## Picking a crystal by its mean nearest-neighbour distance: a look at crystals of three elements

Here the goal is a mean nearest-neighbour distance of 2.00 Å, to within 0.03 Å, and the candidates are 12 crystals of three elements. Using SevenNet-0 in SevenNet, we calculate them one at a time.

The mean atomic mass of every candidate is already known:

```
candidate  structure  mean atomic mass (u)
Lu2MgO4       I4/mmm                  62.6
GaInSe2         I222                  85.6
AlAg3O3          R32                  56.9
HfSi3C4         P3m1                  38.8
Zn5TeSe4       I-4m2                  77.0
ScHO2           Pnma                  19.5
AlWS4           C2/m                  56.5
Al4CoNi3       Im-3m                  42.9
CaFe4Sb12       Im-3                 101.4
PdPtW6        P4/mmm                 175.6
Zr3HfSe8       P-4m2                  90.3
InAlN2        Pmc2_1                  42.5
```

The choice is guided by a pattern seen earlier in crystals of three elements. Those whose mean atomic mass is higher mostly have a larger mean nearest-neighbour distance. First up is Al4CoNi3, and its mean nearest-neighbour distance is 2.49 Å. The result is above the target, so we turn to a crystal with a lower mean atomic mass, namely ScHO2 (19.5 u), which gives 1.46 Å. Drawing a straight line through the last two points suggests a mean atomic mass of roughly 31.8 u. The nearest remaining candidate is HfSi3C4 (38.8 u), which gives 1.91 Å. A straight line through the last two results puts the target at a mean atomic mass of about 42.7 u. Of the crystals left, InAlN2 comes closest, at 42.5 u, and it gives 1.98 Å. That settles it: this crystal is the one we were after.